## Maximum zone-centre phonon frequency without LO shift of crystals of three elements: search for a target value

Calculations with PET-OMat-S in UPET 0.3.1 determine the maximum zone-centre phonon frequency without LO shift of 11 crystals of three elements, one at a time, until one comes to 627.74 cm⁻¹, within 20.00 cm⁻¹. For each candidate, the volume per atom is known from earlier calculations:

```
candidate,structure,volume per atom (Å³)
Mn4SiGe3,R3,13.17
Cr3TlB4,Pmmm,10.28
TiAl6Mo,C2/m,15.42
ZnRuB4,Pmm2,9.24
Ga5As4N,R3m,21.33
AlNiCu2,Cmmm,12.13
Al3CoNi,R3m,13.61
In2AsP,Pm,28.02
Zr3VN,Cmcm,17.14
MgSnAs2,R3m,28.74
Hf2SN2,P6_3/mmc,14.26
```

Earlier data on crystals of three elements show that the maximum zone-centre phonon frequency without LO shift is mostly lower where the volume per atom is larger. This holds for crystals of three elements and directs the search.

First, ZnRuB4 is calculated: 771.12 cm⁻¹.

This is too high, so a crystal with a larger volume per atom is next: Hf2SN2, at 14.26 Å³. It gives 615.07 cm⁻¹.

This crystal satisfies the target, and no further candidates are needed.